# Matching a required density of states near the Fermi level within crystals of space group Cm that contain nitrogen

Which of 13 crystals of space group Cm that contain nitrogen has a density of states near the Fermi level of 0.13 states/eV per atom, within 0.01 states/eV per atom? The density of states near the Fermi level is calculated with r2SCAN in GPAW 26.7.0 for one candidate at a time.

Each candidate's mean atomic mass is known in advance and appears in the following table.

| candidate | mean atomic mass (u) |
|---|---|
| Ta4Nb2N3 | 106 |
| TaW2N3 | 98 |
| In4AsN3 | 72 |
| TiWN | 82 |
| VW3N5 | 75 |
| Ta4VCN4 | 84 |
| TaNb4N5 | 62 |
| Ta5WN3 | 126 |
| TaNb2N3 | 68 |
| HfWN | 125 |
| TaNbN2 | 75 |
| ZrNb2MoN4 | 54 |
| Al3SbPN | 41 |

Among crystals of space group Cm that contain nitrogen, a higher mean atomic mass mostly goes with a higher density of states near the Fermi level, according to earlier results. The search makes use of this. First, TaW2N3 is calculated, giving a density of states near the Fermi level of 0.42 states/eV per atom. The result lies above the target. The search therefore moves to ZrNb2MoN4, whose mean atomic mass is lower at 54 u, and obtains 0.26 states/eV per atom. To bring the value down, the next candidate is Al3SbPN, with a lower mean atomic mass of 41 u. Its result is 0.13 states/eV per atom. The crystal therefore meets the requirement, and no further candidate is examined.